# Selecting by density among crystals that contain niobium

I sought, among 12 crystals that contain niobium, a crystal with a density of 14.30 g/cm³ within 0.30 g/cm³. The density was computed with MACE-MPA-0 in MACE 0.3.16, one candidate at a time.

The following table shows the mean atomic mass for each candidate, known in advance.

| candidate | structure | mean atomic mass (u) |
|---|---|---|
| HfNbO4 | I4_1/a | 55.90 |
| NbO2 | Pa-3 | 41.63 |
| K6TaNbSe16 | C2 | 73.83 |
| Ta2NbC3 | Immm | 81.81 |
| HfTaNb2C4 | C2/m | 74.16 |
| SrCaZr2Nb4O16 | C2 | 39.07 |
| TaNbCN | P4/mmm | 74.97 |
| NbAlCuPt | F-43m | 94.63 |
| ZrHfNb2O8 | C2/m | 48.63 |
| ScNbBr2N2 | P-6m2 | 54.28 |
| CsKNb2O6 | P4/mmm | 45.38 |
| Nb3W4 | C2/m | 144.87 |

Earlier results for crystals that contain niobium show that those with a higher mean atomic mass mostly have a higher density. I use this to guide the choice of the next candidate. I began with K6TaNbSe16, for which the density comes out as 3.88 g/cm³. The result is below the target. Moving to a higher mean atomic mass, I took Nb3W4, at 144.87 u, which gives 14.25 g/cm³. I stop here, since this crystal meets the target of 14.30 g/cm³.